Share of Ni replaced by Pt as a control parameter for the mean nearest-neighbour distance of AlNi3 (Cu3Au type)

At which share of Ni replaced by Pt does the mean nearest-neighbour distance of AlNi3 (Cu3Au type) come to 2.5292 Å, within 0.0100 Å? This is determined from PBEsol calculations carried out in the unnamed plane-wave code. The available runs are restricted to 0, 16.7, 50, 83.3 and 100 %, and no intermediate settings can be computed.

At 83.3 %, the first calculation yields 2.6938 Å. The value exceeds the target. Since one run does not indicate the direction of change, a second calculation is made at 16.7 %. It gives 2.5331 Å. The result is within the tolerance, so the search is complete after two runs.